You vary the pressure for ZnS (wurtzite) until its band gap comes to 3.741 eV within 0.030 eV. The calculations run in GPAW with HSE06@PBE. The crystal structures were relaxed with PBEsol before these calculations. For this task, you pick your runs from 0, 2.5, 5 and 10 GPa and from nothing else.

The first run, at 2.5 GPa, gives 3.621 eV. Too low, and with only one point you cannot tell the direction. The next run, at 5 GPa, gives 3.760 eV. The value is within the tolerance, and the search ends after two runs. The interpolated setting for exactly 3.741 eV is about 4.66 GPa.